Target: change in volume per atom = 3.455 % ± 0.100 %. Candidates: 10 chlorine-doped crystals. Method: r2SCAN+D3(BJ)-ATM in the unnamed code, one candidate per run. The distance to the site's neighbours of each candidate is known from earlier calculations and is listed below.

```
candidate    crystal structure                                                                defect  mean distance to neighbours (Å)
ZnCdHgS3                    Cm                                            Cl-doped, cell of 36 atoms                           2.7721
ZrMoS4                   P-6m2  Cl-doped, −1.6% biaxial strain in the (0001) plane, cell of 24 atoms                           2.6071
Zn3Cd2Te2S3                R3m                                            Cl-doped, cell of 40 atoms                           2.6609
SrTiO3        cubic perovskite                                            Cl-doped, cell of 40 atoms                           2.2521
ThO2                    I4/mmm     Cl-doped, −2% biaxial strain in the (001) plane, cell of 24 atoms                           2.5710
MgSb2O6               P4_2/mnm                                            Cl-doped, cell of 36 atoms                           2.3730
PdS                     P4_2/m                                            Cl-doped, cell of 32 atoms                           2.4313
Bi2Se3                    R-3m                                            Cl-doped, cell of 35 atoms                           3.1627
BiSbTe2Se                  P-1                                            Cl-doped, cell of 30 atoms                           2.9574
BaRuO3                P6_3/mmc                                            Cl-doped, cell of 30 atoms                           2.3866
```

The choice is guided by earlier results for chlorine-doped crystals, in which a larger distance to the site's neighbours was mostly accompanied by a smaller change in volume per atom.

The first run, on Cl-doped Zn3Cd2Te2S3, yields -0.108 %. Since the value lies below the target, Cl-doped SrTiO3 is chosen for its smaller distance to the site's neighbours of 2.2521 Å. It yields 3.404 %. With 3.404 %, Cl-doped SrTiO3 meets the target of 3.455 % after two runs.